**Search among crystals of space group P-3m1 for a given density**

This search looked for a crystal among 11 crystals of space group P-3m1 whose density came to 6.83 g/cm³ within 0.30 g/cm³, calculating each candidate in turn with r2SCAN in the unnamed code.

The mean atomic mass was already known for every candidate, as listed below.

\begin{tabular}{lr}
\hline
candidate & mean atomic mass (u) \\
\hline
HfNb2C3 & 66.72 \\
Al3Rh2 & 57.35 \\
Mg2SiO4 & 20.10 \\
Ta2VC3 & 74.81 \\
Hg2SnS3 & 102.68 \\
Ba3ZrHf2O9 & 66.95 \\
K3I2Cl & 67.76 \\
GaBP2 & 35.62 \\
CaCu2S2 & 46.26 \\
Zr2WN3 & 68.05 \\
CaMg2N2 & 23.34 \\
\hline
\end{tabular}

Among crystals of space group P-3m1, a higher mean atomic mass had mostly gone with a higher density in earlier results, and the candidates were chosen accordingly.

The first candidate, CaMg2N2, gave a density of 2.97 g/cm³.

The value lay below the target. CaCu2S2, with a higher mean atomic mass of 46.26 u, was calculated next and gave 4.49 g/cm³.

Following a straight line through the two latest results, the target lay at a mean atomic mass of about 81.54 u. Ta2VC3, at 74.81 u, was the nearest of those left and gave 11.91 g/cm³.

A linear estimate through the last two results suggested a mean atomic mass near 55.26 u. The nearest remaining candidate, Al3Rh2 at 57.35 u, yielded 6.24 g/cm³.

A straight line through the last two results put the target at a mean atomic mass of about 59.17 u. Of the remaining candidates, HfNb2C3 (66.72 u) came nearest and gave 9.52 g/cm³.

After five runs, the search was closed with no crystal found. The guiding rule and the earlier results placed the mean atomic mass of the wanted crystal between 57.35 u and 66.72 u. No candidate left to try lay in this interval. The nearest value obtained was 6.24 g/cm³, for Al3Rh2.